Search over pressure for SiGe (P-6m2). Goal: density 3.81 g/cm³ ± 0.01 g/cm³. Each run uses PBE in GPAW 26.7.0. Runs are available only at 0, 0.5, 1, 1.5 and 2 GPa.

The search begins at 0 GPa, with a result of 3.79 g/cm³. The result so far is too low, and pressure raises the density. This points to 0.5 GPa, which gives 3.81 g/cm³. The target was 3.81 g/cm³. This result is within tolerance, and the search stops here.